We look for a crystal among 11 crystals that contain magnesium with a volume per atom of 18.430 Å³, to within 0.700 Å³. Each candidate is calculated separately, using MACE-MPA-0 in MACE.

To guide the choice, here is the mean atomic mass of every candidate, known before the search.

\begin{tabular}{lr}
\hline
candidate & mean atomic mass (u) \\
\hline
Mg5HgO6 (C2/m) & 34.84 \\
Mg2SiO4 (I4/mmm) & 20.10 \\
Mg4Ta2S9 (P-3c1) & 49.84 \\
Mg2Sn (antifluorite) & 55.77 \\
MgZn2CdTe4 (P-4m2) & 97.23 \\
Mg5CdSe4S2 (Cm) & 51.16 \\
MgZr4O8 (R-3m) & 39.78 \\
MgZnO2 (Imma) & 30.42 \\
Mg4SiSnO8 (I-4) & 26.57 \\
MgFeS2O8 (C2/m) & 22.69 \\
Li2Mg3Au (P-3m1) & 47.29 \\
\hline
\end{tabular}

Among crystals that contain magnesium, a higher mean atomic mass has mostly gone with a larger volume per atom in earlier results, and the search uses this to choose the next candidate.

First up is Mg2SiO4, with a result of 9.418 Å³. The target lies above this result, so the search continues with Mg4Ta2S9, which has a higher mean atomic mass of 49.84 u. It yields 20.352 Å³. A linear estimate based on the last two results points to a mean atomic mass of about 44.61 u. The nearest candidate still available is Li2Mg3Au, with 47.29 u. It gives 18.182 Å³. Its result is within the tolerance, so the search stops here with this crystal as the answer.